# Lattice parameter c of Ba2NbBiO6 (P4/mmm) as a function of pressure

At what pressure does the lattice parameter c of Ba2NbBiO6 (P4/mmm) come to 8.4262 Å, within 0.0200 Å? Calculations with PBE in GPAW 26.7.0 answer this. The computed data cover only the settings 0, 4, 8, 12 and 16 GPa.

Initially, at 8 GPa, the value is 8.4558 Å. It is known that pressure usually shortens the lattice parameters. As the value obtained so far is too high, 16 GPa is chosen next and yields 8.3096 Å.

With the target bracketed by 8 GPa and 16 GPa, a run at 12 GPa yields 8.3782 Å. The target of 8.4262 Å lies between the results for the adjacent settings 8 GPa and 12 GPa, neither of which is within the tolerance. The search therefore ends without a match. The nearest result, 8.4558 Å, belongs to 8 GPa, and linear interpolation places the target at about 9.5 GPa.